To find which of 10 crystals of three elements reaches an elastic constant C11 of 103.25 GPa (within 10.00 GPa), I calculated candidates one after the other using SevenNet-l3i5 in SevenNet.

For each candidate, the volume per atom is known from previous calculations:

```
candidate  structure  volume per atom (Å³)
Fe2Co2Ni         R3m                 11.20
Ce2SnO6        P-3m1                 12.92
MgTiN2      P6_3/mmc                 10.11
NbGeC2          P3m1                 13.41
BaTiSb2       I4/mmm                 31.30
TaCrN2         P-3m1                  9.69
Ni2RuGe      Heusler                 12.69
Rh3Ge2Se2       R-3m                 17.00
InW6Sn          Pm-3                 17.04
SrTiO3           R3m                 12.37
```

For crystals of three elements, previous results suggest that the volume per atom and the elastic constant C11 mostly move in opposite directions. Candidates with a larger volume per atom should therefore have a lower elastic constant C11, and I chose on that basis.

Starting with BaTiSb2, I got an elastic constant C11 of 61.54 GPa. That is too low, so the next candidate needed a smaller volume per atom: Rh3Ge2Se2, with 17.00 Å³. It gave 104.59 GPa. That matches the target of 103.25 GPa, so the search among the crystals ended here after two runs.